# Matching a target lattice parameter a in SrHg (CsCl type) by varying the share of Sr replaced by Ba

For SrHg (CsCl type), a lattice parameter a of 3.98 Å is wanted, within 0.01 Å. The share of Sr replaced by Ba that gives it is found from PBEsol calculations in VASP. Calculations can be carried out at 0, 33.3, 66.7 and 100 %, and at no other settings.

First, 100 % is tried. It gives 4.09 Å.

Too high a value was returned by the first run. That run had been made at an extreme setting. For this reason the remaining candidates all lie on one side, and 66.7 % is taken next. The result is 4.03 Å.

From a linear estimate, the target is expected near 39 %. So 33.3 % is used, as the closest setting. The result is 3.98 Å.

The result is close enough to 3.98 Å, and the search is complete.